### Searching crystals of three elements for a wanted bulk modulus

This search goes through 8 crystals of three elements to find a bulk modulus of 156.7 GPa, within 6.0 GPa. We calculate the bulk modulus with CHGNet 0.3.0 in the chgnet package for one crystal at a time.

Earlier calculations give the mean nearest-neighbour distance of each candidate, as the following table lists.

```
candidate	mean nearest-neighbour distance (Å)
MnIn2F4 (I4/mmm)	2.2094
HgCdSe2 (P-4m2)	2.6934
Ta3VO8 (P2/m)	1.9761
SrZrO3 (cubic perovskite)	2.2728
Mg2NbO3 (P-3m1)	2.1253
BaIrO3 (cubic perovskite)	2.2115
TiV3O8 (P2/m)	1.9245
HfV3O8 (P2/m)	1.9160
```

The choice follows a trend from earlier results for crystals of three elements: those with a larger mean nearest-neighbour distance mostly have a lower bulk modulus.

The search starts with Ta3VO8, whose bulk modulus comes out as 140.7 GPa. This is too low, so the next candidate has a smaller mean nearest-neighbour distance: HfV3O8, with 1.9160 Å. It gives 196.2 GPa. A linear estimate gives a mean nearest-neighbour distance of about 1.9588 Å. TiV3O8 comes nearest among the remaining candidates, with 1.9245 Å, and its result is 191.3 GPa. The results collected so far and the rule behind the search point to a mean nearest-neighbour distance between 1.9245 Å and 1.9761 Å. The untried candidates do not reach into this window, so the search closes without a find. Of the crystals computed, Ta3VO8 comes closest, with 140.7 GPa.